Question: at which pressure does the maximum zone-centre phonon frequency without LO shift of SrCu2O3 (Cmmm) reach 617.6 cm⁻¹, within 1.0 cm⁻¹? The answer is obtained from PBEsol calculations in the unnamed plane-wave code. Calculations are available only at 0, 1.5, 3 and 4.5 GPa.

Starting at 4.5 GPa, the value obtained is 624.8 cm⁻¹. Run 1 was placed at a boundary setting and returned a value above the target. All remaining candidates lie on one side of it. The next run, at 3 GPa, returned 619.6 cm⁻¹. The target has not yet been reached in this direction. At 0 GPa, further on, the value is 608.9 cm⁻¹. With the target between the values at 0 GPa and 3 GPa, the next setting is 1.5 GPa, giving 614.4 cm⁻¹. The target 617.6 cm⁻¹ lies between the results for 1.5 GPa and 3 GPa, which are adjacent settings. Neither is within the tolerance. Of the two, 3 GPa is closer (619.6 cm⁻¹). A straight line between them gives about 2.4 GPa for the target.

Complete list of runs, in order of execution:

| pressure (GPa) | max. phonon at Γ, no LO shift (cm⁻¹) |
|---|---|
| 4.5 | 624.8 |
| 3 | 619.6 |
| 0 | 608.9 |
| 1.5 | 614.4 |